# Searching films that contain silver for a target ionisation energy

The aim was to identify which of 16 films that contain silver had an ionisation energy of 4.297 eV within 0.070 eV. Candidates were calculated one after the other with PBEsol in VASP. Prior calculations supplied the band gap for the candidates, which is tabulated as follows.

| candidate | crystal structure | film | band gap (eV) |
|---|---|---|---|
| LiAgF2(11-20) | P6_3/mmc | 4.4 Å | 1.941 |
| Ag5Br2Cl3(100) | Immm | 5.9 Å | 0.537 |
| NaAgBrCl(11-20) | R3m | 8.1 Å | 2.341 |
| LiAgTe(110) | half-Heusler | 4.6 Å | 1.437 |
| Ag2Te(010) | P2_1/c | 4.4 Å | 0.258 |
| Ag2BrCl(11-20) | R-3m | 5.9 Å | 0.601 |
| TiAg4S4(100) | I-42m | 5.9 Å | 1.308 |
| CdAg2SiTe4(100) | I-42m | 6.3 Å | 1.488 |
| CuAgBrCl(11-20) | P3m1 | 4.0 Å | 1.492 |
| GaAgTeSe(11-20) | P3m1 | 7.7 Å | 1.042 |
| Ag2Se(010) | Cmcm | 11.6 Å | 0.743 |
| ZnInAgTe3(010) | Cm | 4.5 Å | 1.397 |
| AgPS3(010) | C2/m | 13.5 Å | 1.393 |
| AgAsPI(110) | Pmm2 | 5.5 Å | 0.338 |
| Hf2AgN3(11-20) | R-3m | 4.9 Å | 0.214 |
| AgBr(11-20) | wurtzite | 8.7 Å | 1.634 |

For films that contain silver, earlier results indicated that the ionisation energy was mostly higher when the band gap was larger. The choice of candidates followed this trend.

First, 5.099 eV was obtained for ZnInAgTe3(010). The value lay above the target, and the search moved to a smaller band gap. The candidate Ag5Br2Cl3(100), with a band gap of 0.537 eV, gave 5.383 eV. Contrary to the guiding tendency, the result for Ag5Br2Cl3(100) moved away from the target. Factors other than the band gap evidently played a role, and the search continued. To lower the result, we selected Hf2AgN3(11-20), whose band gap of 0.214 eV was smaller, and obtained 4.059 eV. The last two results, joined by a straight line, pointed to a band gap of about 0.272 eV. Among those left, Ag2Te(010) was closest at 0.258 eV, and it gave 4.249 eV. The search among crystals ended here, as this candidate matched the target within the tolerance.